### Searching crystals that contain sulfur for a target band gap

For 12 crystals that contain sulfur, a band gap of 1.388 eV is sought, within 0.080 eV. One candidate at a time is calculated, using LDA in GPAW. Relaxation of the structures was done beforehand, with HSE06. The mean atomic mass of each candidate is available beforehand. It is shown here.

| candidate | mean atomic mass (u) |
|---|---|
| Mg2ScCuS4 (I-42m) | 35.7 |
| GaCd2AgS4 (I-42m) | 66.3 |
| AlGaTeS2 (P4_3) | 57.7 |
| Mg2CdS3 (Cc) | 42.9 |
| Mg5TeS4 (I4/m) | 37.7 |
| ZnGa2CdCu2S6 (P1) | 53.1 |
| MgS (P4_2/mnm) | 28.2 |
| InCu2BS4 (I-4) | 47.6 |
| Cu2AgC3S3N3 (Cm) | 34.1 |
| CdS (zinc blende) | 72.2 |
| AlAuHg2S4 (I-42m) | 94.2 |
| In2TeS4 (I4/m) | 69.4 |

It has been found for crystals that contain sulfur that, where the mean atomic mass is higher, the band gap is mostly smaller. This guides the search.

1. For Cu2AgC3S3N3, taken first, a band gap of 1.792 eV is found.
2. The value is too high. The next candidate, Mg2CdS3, has a higher mean atomic mass (42.9 u). For it, 2.231 eV is obtained.
3. The result for Mg2CdS3 does not follow the rule of thumb. It is further from the target. More than the mean atomic mass must matter. The search continues. Next comes AlGaTeS2, chosen for its higher mean atomic mass of 57.7 u because the last result was too high, and it yields 2.193 eV.
4. The result is too high. A higher mean atomic mass is therefore sought. In2TeS4 is chosen (69.4 u), and it gives 1.376 eV.

This crystal meets the requirement. The search is finished after four runs.